The task is to find, among 12 crystals of four elements, a crystal whose formation energy is -0.5932 eV/atom within 0.1000 eV/atom. Each candidate is computed in turn with r2SCAN in VASP 6.6.1. From earlier calculations we already have the mean nearest-neighbour distance for every candidate:

```
candidate     structure  mean nearest-neighbour distance (Å)
Zr2HfCN2           P3m1                                 2.29
CoNiAu2Sn4         C2/m                                 2.61
ZrHfSnS6           P3m1                                 2.65
TiSiSnO6             P1                                 1.71
Sc2TaNbO8           I-4                                 1.94
SrCaTi2O6         I-42m                                 2.07
ZrHf2SiO8          Cmmm                                 1.92
Al2SnPbO6         I-42m                                 2.00
InAu3BiSb          Cmme                                 2.81
BaHf2SnO6        P4/mmm                                 2.23
Ca2LaPC            P4mm                                 2.49
Sr2Au3PdGe4  I2_12_12_1                                 2.73
```

Since earlier results for crystals of four elements show that a larger mean nearest-neighbour distance mostly comes with a higher formation energy, the mean nearest-neighbour distance serves as a guide.

A first calculation on Al2SnPbO6 returns -2.2387 eV/atom. Too low, then. Next is Ca2LaPC, whose mean nearest-neighbour distance of 2.49 Å is larger, and it yields -0.6246 eV/atom. This is the crystal we were looking for, so the search ends.